### Which biaxial strain in the (100) plane gives LaYAl2O6 (I-42m) the band gap we want

What biaxial strain in the (100) plane puts the band gap of LaYAl2O6 (I-42m) at 6.08 eV? Within 0.01 eV is good enough. We try settings one by one with PBE0@PBE in GPAW 26.7.0. Before these runs, the structures had already been relaxed, using PBEsol. The choices are 0, +1, +2 and +3 %. Those are the only settings we can run.

Start with 0 %. It comes out at 6.17 eV. The first run used the extreme setting. Its value came out too high. That leaves one direction. We try +2 % and get 5.98 eV. Put a straight line through those two points. The target sits at roughly +0.9 %. We run +1 %, the nearest setting, and get 6.08 eV. This one is within the tolerance. So we are finished. It took three runs.